### Crystals that contain aluminium: a search by density of states at the Fermi level

Here we have 8 crystals that contain aluminium, and we look for one with a density of states at the Fermi level of 0.6 states/eV per atom, within 0.1 states/eV per atom. The density of states at the Fermi level is calculated for one candidate at a time with WC in FLEUR MaX-R8.1. Before these calculations, the crystal structures had been relaxed with a different method, PBEsol. We already have the mean atomic mass for all candidates, as listed here:

\begin{tabular}{lrr}
\hline
candidate & structure & mean atomic mass (u) \\
\hline
TiAlW & P-6m2 & 86.23 \\
HfAlW & P-6m2 & 129.77 \\
TaAlW & P-6m2 & 130.59 \\
AlBSbAs & Pmm2 & 58.62 \\
NbAlW & P-6m2 & 101.24 \\
AlW3 & Fm-3m & 144.63 \\
AlAs & rock salt & 50.95 \\
Al3Sn & C2/m & 49.91 \\
\hline
\end{tabular}

For crystals that contain aluminium, a higher mean atomic mass mostly goes with a higher density of states at the Fermi level, as earlier results show. That helps us decide which candidate to try.

First we calculate AlBSbAs and get a density of states at the Fermi level of 0.1 states/eV per atom.

We are below the target, which points to a higher mean atomic mass. The next candidate is AlW3, with a mean atomic mass of 144.63 u, and it gives 0.8 states/eV per atom.

Following a straight line through the two latest results, we want a mean atomic mass near 120.06 u. HfAlW, with 129.77 u, is the closest one left. It gives 0.4 states/eV per atom.

A straight line through the last two results puts the target at a mean atomic mass of about 137.20 u. Of the crystals left, TaAlW comes nearest, with 130.59 u, and it gives 0.6 states/eV per atom.

We have found our crystal, so the search is finished.